Exercise: at which biaxial strain in the (0001) plane does the mean nearest-neighbour distance of Ge2SnPbTe5 (P3m1) reach 2.9597 Å, within 0.0010 Å? We answer this with rev-vdW-DF2 calculations in VASP. Consider only -1, 0, +1 and +2 %, since runs at any other setting are not possible here.

At +2 %, the calculation yields 2.9873 Å. The value so far is too high. Since stretching a crystal usually moves its atoms apart, the next setting is +1 %. It gives 2.9778 Å. A linear estimate based on the last two runs gives about -0.9 %. At -1 %, the nearest available setting, the result is 2.9597 Å. This lies within the tolerance, and the search ends.